### Workflow record: minimum direct gap of BaLiF3 (cubic perovskite) controlled by shear strain between [110] and [001]

At which shear strain between [110] and [001] would the minimum direct gap of BaLiF3 (cubic perovskite) come to 6.70 eV, within 0.01 eV? This was determined by optB88-vdW calculations in SIESTA 5.4.2. Only the settings 0, +1.5, +3 and +4.5 % were available for the runs.

The first run, at +1.5 %, gave 6.74 eV.

The result was too high. With only one point, the direction was unknown, so +3 % was tried next, and it gave 6.70 eV.

This value was accepted as within the tolerance, which ended the search.